Finding the pressure that gives WMoO6 (P2_1/m) a chosen volume per atom

The task is to find the pressure that brings the volume per atom of WMoO6 (P2_1/m) to 13.804 Å³, within 0.070 Å³. Each run is a PBE calculation in GPAW. Only the settings 0, 4, 8 and 12 GPa are open to us.

At 0 GPa, the first run yields 14.461 Å³. At this point the value is too high. A known fact helps here: pressure lowers the volume per atom. It points the search toward 8 GPa. The value for 8 GPa is 13.586 Å³. One result at 0 GPa and one at 8 GPa enclose the target. The next setting, 4 GPa, lies in between. It yields 13.933 Å³. The target of 13.804 Å³ is bracketed by 4 GPa and 8 GPa. There is no setting between these two. Neither result is within the tolerance. We report 4 GPa as closest, with 13.933 Å³. A straight line between the two results hits the target at roughly 5.5 GPa.